For TaNbC2 (P-6), the biaxial strain in the (0001) plane is sought at which the volume per atom equals 12.192 Å³ to within 0.020 Å³. The runs are done with r2SCAN in VASP. The available settings are limited to 0, +0.8, +1.6 and +2.4 %.

At +2.4 %, the first result is 12.550 Å³. It is known that stretching a crystal usually gives it more volume. The value so far being too high, +0.8 % was chosen next and gave 12.306 Å³. By a straight line through the two latest values, the target lies at about +0.05 %. At 0 %, the nearest setting, the result is 12.192 Å³. The target of 12.192 Å³ is met within the tolerance, and the search is complete.